The question is which of 9 crystals that contain gallium has an effective electron mass of 0.130 mₑ, within 0.010 mₑ. I calculated candidates one at a time using r2SCAN in VASP 6.6.1.

The table below gives the band gap of each candidate, taken from earlier calculations.

```
candidate      structure  band gap (eV)
Sc3AlGa3N7            Cm           1.56
AlGa2InS6             R3           1.49
GaAgHg2Se2S2        Fmm2           0.30
KGaS2              I-42d           3.15
Sc2Al2Ga2InN7       Imm2           1.78
GaIn3S6               P1           1.65
GaInN2            Pmc2_1           0.84
GaInSeS           Pmn2_1           1.84
Al3Ga2InP6          P31m           1.86
```

For crystals that contain gallium, earlier results point to a pattern: a larger band gap usually comes with a larger effective electron mass. That is what I went by here. For Sc3AlGa3N7, the first one I calculated, the effective electron mass is 0.467 mₑ. That is too high, so next is a crystal with a smaller band gap: GaAgHg2Se2S2, with 0.30 eV. It gives 0.047 mₑ. From a linear estimate over the last two runs, the band gap should be about 0.55 eV. The closest remaining candidate is GaInN2 at 0.84 eV, which gives 0.096 mₑ. By a straight line through the two latest results, the target lies near a band gap of 1.21 eV. So next is AlGa2InS6, at 1.49 eV: 0.134 mₑ. This crystal fits the target within the tolerance, and I stopped the search after four runs.